### Finding the pressure at which FeCoNi (I4mm) has the desired Fermi velocity

This search concerns FeCoNi (I4mm): which pressure brings its Fermi velocity to 2.57 ×10⁵ m/s, within 0.02 ×10⁵ m/s? Each run is a calculation with PBE in VASP. Runs may be made at 0, 4, 8, 12 and 16 GPa. No other settings are possible.

The search begins at 4 GPa, with a result of 2.43 ×10⁵ m/s.

Too low. With one run only, the direction is unclear, and a second run at 0 GPa is made. It yields 2.41 ×10⁵ m/s.

The last step led away from the target. Turning to the other side, the run at 8 GPa gives 2.48 ×10⁵ m/s.

By a linear estimate from the last two runs, the target lies near 18.3 GPa. The closest available setting, 16 GPa, gives 2.62 ×10⁵ m/s.

Drawing a straight line through the last two results places the target at about 13.1 GPa. The run is made at 12 GPa, the nearest setting, and gives 2.54 ×10⁵ m/s.

Since 12 GPa and 16 GPa are neighbours among the available settings and bracket the target of 2.57 ×10⁵ m/s without either meeting the tolerance, no suitable setting exists. The better of the pair is 12 GPa, which gives 2.54 ×10⁵ m/s. A linear fit between the two results puts the crossing at about 13.5 GPa.